Search for TiMoN (I-4m2): at what strain along [001] under uniaxial stress is the density equal to 7.50 g/cm³, within 0.01 g/cm³? Each run is a PBEsol calculation in GPAW 26.7.0. Runs are available only at -1, 0, +1 and +2 %.

At 0 %, the first run gives 7.46 g/cm³.

The value is too low, and stretching a crystal usually lowers its density. So −1 % comes next. It gives 7.50 g/cm³. That is close enough to 7.50 g/cm³. Search done after two runs.